For Co (diamond), the volume per atom is varied until the pressure is within 2 GPa of -1 GPa. The runs use RPBE in the unnamed code. The available settings are limited to 13.526, 14.756, 15.371 and 17.215 Å³.

At 17.215 Å³, the first calculation gives -10 GPa.

The last result is too low. Given that a smaller volume means a higher pressure, the search moves to 15.371 Å³. This setting yields 0 GPa. The result lies close enough to the target of -1 GPa, so no further run is needed.